**Tuning the uniaxial stress of CaF2 (fluorite) by strain along [110] under uniaxial stress**

This search finds the strain along [110] under uniaxial stress that brings the uniaxial stress of CaF2 (fluorite) to 1.036 GPa, with a tolerance of 0.200 GPa. All runs were done with r2SCAN in the unnamed code. Keep in mind that the calculations are available at -2, -1, +1 and +2 % and at no other settings.

The first run, at -1 %, gives -1.045 GPa. At this point the result is too low. It is known that more stretching needs more tensile stress. Following that, the next run uses +1 %, and the value there is 1.019 GPa. This falls inside the tolerance, so no further runs are needed. In total the search took two runs.